## Target minimum direct gap among crystals that contain potassium

We look among 8 crystals that contain potassium for a minimum direct gap of 3.3 eV within 0.1 eV, calculating one candidate after another with PBEsol in GPAW 26.7.0 with local orbitals. Each structure was first relaxed with r2SCAN. Candidates with their known mean atomic mass:

| candidate | structure | mean atomic mass (u) |
|---|---|---|
| K2GeSnBr6 | Pm | 74.9 |
| K2GeSnI6 | Pm | 103.1 |
| KAs4ClO6 | P6/mmm | 39.2 |
| KAs4IO6 | P6/mmm | 46.8 |
| K2PtF4 | P4/mmm | 49.9 |
| K2GeSnCl6 | Pm | 48.2 |
| KAs4BrO6 | P6/mmm | 42.9 |
| K2PtCl4 | P4/mmm | 59.3 |

The choice is guided by earlier results for crystals that contain potassium: a higher mean atomic mass mostly means a smaller minimum direct gap.

The first run, for KAs4BrO6, gives 3.1 eV.

Below the target, so a lower mean atomic mass is needed: KAs4ClO6, at 39.2 u, gives 3.2 eV.

So this crystal is the one sought.